We are looking for a volume per atom of 11.580 Å³, within 0.100 Å³, among 11 crystals of space group R3 that contain oxygen. The volume per atom is calculated for one crystal at a time, with SevenNet-0+D3(BJ) in SevenNet. We already know the mean atomic mass of every candidate, as listed below.

| candidate | mean atomic mass (u) |
|---|---|
| Al3BiO6 | 38.6 |
| Mg2SiGeO6 | 24.5 |
| LaGa2BiO6 | 58.3 |
| LiTa2AuO6 | 66.2 |
| In3BiO6 | 64.9 |
| ScAlGaInO6 | 35.2 |
| KLiNb2O6 | 32.8 |
| Cd2SiGeO6 | 42.2 |
| YGa2BiO6 | 53.3 |
| ScGa2BiO6 | 48.9 |
| ScAlGa2O6 | 30.7 |

Among crystals of space group R3 that contain oxygen, a higher mean atomic mass has mostly gone with a larger volume per atom in earlier results, which tells us where to look.

Starting with ScAlGaInO6, we get 10.712 Å³.

This is too low, so a crystal with a higher mean atomic mass is chosen next: Cd2SiGeO6, with a mean atomic mass of 42.2 u. It gives 11.037 Å³.

The last two results define a straight line that meets the target at a mean atomic mass of around 53.9 u. The nearest remaining crystal is YGa2BiO6 (53.3 u), which gives 11.780 Å³.

From the last two results, a straight line points to a mean atomic mass of about 50.3 u. Among those left, ScGa2BiO6 is closest with 48.9 u. The calculation gives 11.462 Å³.

The search ends without finding a suitable crystal. By our rule and the values computed so far, the mean atomic mass should lie between 48.9 u and 53.3 u, yet none of the remaining candidates falls there. The closest result was for ScGa2BiO6, which gave 11.462 Å³.